Target electronic permittivity of GaAlN2 (Cm): search over the share of Ga replaced by In

The share of Ga replaced by In is varied until the electronic permittivity of GaAlN2 (Cm) lies within 0.1 of 4.8. The electronic permittivity is obtained with r2SCAN in the unnamed plane-wave code. The structures were not relaxed with the method used here but with PBE. Only the settings 0, 33.3, 66.7 and 100 % are available for calculation.

A first calculation at 100 % gives 5.6. A value that is too high at the end of the range leaves only one direction open. This was the case for the first run. The next run used 66.7 %. The calculation gave 5.4.

The target has not yet been reached in this direction. The next run is at 0 % and gives 4.8. The target is met within the tolerance. The search ends with this run.